Share of S replaced by Te and the mean nearest-neighbour distance of Zn4CdSe2S3 (R3m)

Goal: find the share of S replaced by Te at which the mean nearest-neighbour distance of Zn4CdSe2S3 (R3m) reaches 2.45 Å, within 0.01 Å. Calculations with LDA in GPAW are used to answer this. Of all possible settings, only 0, 16.7, 50, 83.3 and 100 % can be used in a run.

First run at 100 %: 2.51 Å. With the starting run at the edge of the range and its value too high, all remaining candidates lie on one side. Result for 83.3 %: 2.45 Å. This meets the tolerance. Search finished.